**Finding the right share of O replaced by S for a chosen lattice parameter c in BPO4 (I-4)**

At which share of O replaced by S does the lattice parameter c of BPO4 (I-4) reach 6.96 Å, give or take 0.09 Å? Calculations with PBEsol in Quantum ESPRESSO 7.5 can answer that. The choice is limited to the settings that can actually be calculated, namely 0, 25, 50, 75 and 100 %.

We start at 100 % and get 7.95 Å.

The opening run sat at one end of the range of settings, and its value was too high. With only one direction left to explore, we move to 50 %, which produces 7.62 Å.

That was a step the right way, but not a big enough one. At 25 %, further along, the result is 7.12 Å.

The step was in the right direction but too short, so we go on to 0 % and get 6.67 Å.

Neither 0 % nor 25 % works. These neighbouring settings give results on either side of the target of 6.96 Å, but both fall outside the tolerance. The best we can do is 25 %, which gives 7.12 Å, while a straight line between the two results crosses the target at about 16 %.